I want to find, among 12 crystals that contain manganese, one with a Fermi velocity of 4.64 ×10⁵ m/s within 0.09 ×10⁵ m/s. Each candidate is calculated separately with LDA in VASP. Here is the mean nearest-neighbour distance of each candidate as known from earlier calculations.

```
candidate,structure,mean nearest-neighbour distance (Å)
TaMnAlPt,F-43m,2.63
MnCoNi2,C2/m,2.39
MnCrAl2,Heusler,2.53
MnTe,rock salt,2.73
Mn2FeNi,P4/mmm,2.39
MnNi2,CdI2 type,2.40
MnGa,P4/mmm,2.56
MnCoAgSn,F-43m,2.66
MnFe2,CdI2 type,2.40
MnNi,CsCl type,2.45
Ta2MnFe,P4/mmm,2.60
MnCrGe2,Heusler,2.51
```

Among crystals that contain manganese, a larger mean nearest-neighbour distance has mostly gone with a higher Fermi velocity in earlier results, and this guides my choice.

First I calculate MnCoNi2: 2.11 ×10⁵ m/s. Too low. I move to a larger mean nearest-neighbour distance and choose MnTe (2.73 Å), which gives 4.68 ×10⁵ m/s. This is the crystal I was looking for, found after two runs.